**Thickness of a film with (10-10) faces as a control on the mean nearest-neighbour distance of Ta2AlC (P6_3/mmc)**

We ask at which thickness of a film with (10-10) faces the mean nearest-neighbour distance of Ta2AlC (P6_3/mmc) reaches 2.303 Å, within 0.001 Å, and answer this with PBEsol calculations in the unnamed code. It should be kept in mind that the calculations were restricted to 5.3, 8, 10.6 and 13.3 Å.

We begin at 8 Å, where the calculation yields 2.275 Å.
As the result is too low and the direction of change is not yet known, a second calculation at 13.3 Å follows, giving 2.304 Å.
This meets the target of 2.303 Å within the tolerance, which concludes the search after two runs.